The aim was a band gap of 2.913 eV for AlAgS2 (P3m1), within 0.005 eV, by adjusting the biaxial strain in the (10-10) plane. All runs were HSE06 calculations in the unnamed code. Bear in mind that the only settings available for runs are -1, -0.5, 0, +0.5 and +1 %.

At 0 %, the starting point, the result was 2.842 eV.

This falls short of the target. With only one point it is unclear in which direction to move, so the next run was at -1 %, which gave 2.914 eV.

That falls within the tolerance, so no further runs were needed.